Controlling the band gap of Ga3InSe3S (P3m1) through the biaxial strain in the (0001) plane

To locate the biaxial strain in the (0001) plane giving a band gap of 1.61 eV (within 0.03 eV) for Ga3InSe3S (P3m1), a series of HSE06@PBE calculations was run in GPAW 26.7.0. All crystal structures had been relaxed with PBE+D3(BJ) before these calculations. The grid of settings comprised -2.4, -1.6, -0.8 and 0 % only.

The initial setting was 0 %, giving 1.40 eV. A value that was too low came from the first run, which used an extreme setting. The remaining settings all lay on one side, so -1.6 % was taken next, with a result of 1.80 eV. A linear estimate from the last two runs placed the target near -0.84 %, so the next run was made at -0.8 %, the closest available setting. It gave 1.60 eV. This lay close enough to the target of 1.61 eV, and the search stopped after three runs.

For reference, the runs were collected in the table below, arranged in the sequence in which they were made.

| strain (%) | band gap (eV) |
|---|---|
| 0 | 1.40 |
| -1.6 | 1.80 |
| -0.8 | 1.60 |